Target: a band gap of 1.035 eV, within 0.100 eV, among 10 crystals that contain gallium. Candidates are run one by one with LDA in Quantum ESPRESSO. Before these calculations, each structure was relaxed with r2SCAN.

The table gives the known mean atomic mass for every candidate.

| candidate | mean atomic mass (u) |
|---|---|
| Ga3SbP2 (P3m1) | 65.5 |
| ScAl6Ga4InN12 (P1) | 32.0 |
| Ti3Ga (P6_3/mmc) | 53.3 |
| ScAl2Ga3N6 (Cm) | 32.7 |
| AlGa4In3Sb8 (Pm) | 101.5 |
| AlGa4In3P8 (Pm) | 56.1 |
| Nb6AlGa (Pm-3) | 81.8 |
| GaBO3 (R-3c) | 25.7 |
| Al3GaIn2P6 (P3m1) | 47.2 |
| AlGa4In3As8 (Pm) | 78.1 |

Earlier results show a pattern for crystals that contain gallium. Those with a higher mean atomic mass mostly have a smaller band gap, which guides the next pick.

For Nb6AlGa, the first candidate, the result is 0.000 eV.

The result falls short, so the search moves to a lower mean atomic mass: Ga3SbP2 (65.5 u) yields 0.000 eV.

That is too low, so a crystal with a lower mean atomic mass is next: Ti3Ga, at 53.3 u. It gives 0.000 eV.

Too low, so next is ScAl2Ga3N6, with its lower mean atomic mass (32.7 u). It comes out at 2.756 eV.

Joining the last two results by a straight line points to a mean atomic mass of about 45.6 u. Among the rest, Al3GaIn2P6, at 47.2 u, is closest. Its result is 0.971 eV.

That matches the target of 1.035 eV, so this is the crystal sought. The search ends after five runs.